Which of 16 films with (001) faces reaches an ionisation energy of 3.970 eV within 0.100 eV? I address this with PBEsol calculations in VASP, one candidate after another.

I start from the mean nearest-neighbour distance values of the candidates, known from earlier calculations and collected in the following table.

```
candidate      crystal structure                    film  mean nearest-neighbour distance (Å)
BaO2(001)                 I4/mmm                   3.4 Å                                 1.93
SrS(001)               rock salt                  14.9 Å                                 2.96
Na3PS4(001)                I-43m                  17.3 Å                                 2.34
ScNbO4(001)                 P2/c                   5.1 Å                                 1.89
AlGaInN3(001)               P2_1                   9.8 Å                                 1.90
MgTi2O5(001)                Cmcm                  10.0 Å                                 1.84
ZrS2(001)                 P2_1/c                  12.4 Å                                 2.47
Ba2PbO4(001)              I4/mmm                   6.6 Å                                 2.35
PtI2(001)                 P2_1/c                  13.4 Å                                 2.60
KSbF6(001)                 Fm-3m                   9.0 Å                                 1.99
SnF2(001)               P4_12_12                   8.2 Å                                 2.09
Na2S(001)                   Pnma                  16.6 Å                                 2.73
CaMoO4(001)               I4_1/a                   5.7 Å                                 1.86
AgP2(001)                 P2_1/c                  10.7 Å                                 2.26
LiInCl2(001)                   –  9 Å, Li at the surface                                 2.42
CaI2(001)                   Pnnm                  13.7 Å                                 3.03
```

I guide the selection by a trend seen in earlier results for films with (001) faces: a larger mean nearest-neighbour distance mostly comes with a lower ionisation energy.

1. A first calculation for ScNbO4(001) yields 6.891 eV.
2. Too high. A crystal with a larger mean nearest-neighbour distance comes next, namely Na2S(001) at 2.73 Å, which gives 3.941 eV.

This crystal matches the target of 3.970 eV within the tolerance, so it is the one I was looking for. The search took two runs.